**Step by step: setting the band gap of Ga2S3 (R-3m) with the pressure**

Here we search for the pressure that gives Ga2S3 (R-3m) a band gap of 2.85 eV, to within 0.03 eV. The calculations are done with M08-SO, using VASP. These calculations did not relax the structures themselves. The structures had already been relaxed with r2SCAN+D3(BJ). Before we look for an answer, keep in mind that calculations can only be run at a fixed set of settings, namely 0, 1.5, 3, 4.5 and 6 GPa.

Our first calculation is at 0 GPa, and the result is 3.30 eV. A value that is too high at an extreme setting narrows the search a good deal: only the settings on one side are left. Following this, we move on to 3 GPa. The calculation gives 2.94 eV. We moved in the right direction, but not far enough. So we go on to 6 GPa and get 2.74 eV. A linear estimate from the last two runs puts the target at about 4.3 GPa. The nearest setting we can use is 4.5 GPa, which gives 2.84 eV. This is close enough to the target of 2.85 eV, so the search ends after four runs.